Using UPET with PET-MAD-S 1.6, runs at several values of the share of Ga replaced by Al are made until the maximum zone-centre vibration frequency of GaAs (zinc blende) is within 6.00 cm⁻¹ of 258.81 cm⁻¹. Runs are available only at the following settings: 0, 25, 50, 75 and 100 %.

Starting at 100 %, the calculation gives 387.12 cm⁻¹.

A first run at the edge of the range gave too high a value. There is nothing further out to try, so the search moves inward to 75 %, which yields 373.20 cm⁻¹.

That moved in the right direction, though not far enough. The next run, at 25 %, gives 353.46 cm⁻¹.

Going the same way a bit further, the run at 0 % gives 259.56 cm⁻¹.

That falls within the tolerance, which completes the search in four runs.

The following table gathers every run described so far, listed in the order they were done.

```json
[
  {"share replaced (%)": 100, "max. vibration at Γ (cm⁻¹)": 387.12},
  {"share replaced (%)": 75, "max. vibration at Γ (cm⁻¹)": 373.20},
  {"share replaced (%)": 25, "max. vibration at Γ (cm⁻¹)": 353.46},
  {"share replaced (%)": 0, "max. vibration at Γ (cm⁻¹)": 259.56}
]
```